Which biaxial strain in the (001) plane gives TiO2 (rutile) the wanted effective hole mass

Target: an effective hole mass of 3.91 mₑ, within 0.09 mₑ, for TiO2 (rutile). Setting varied: biaxial strain in the (001) plane. Method: PBEsol in the unnamed code. No setting other than -1.5, -0.75, 0 and +0.75 % can be run.

The search starts at 0 %, which gives 2.90 mₑ. Below the target, and with one run the way to go is unclear. The run at +0.75 % gives 3.90 mₑ. This matches the target within the tolerance. The search ends here, after two runs.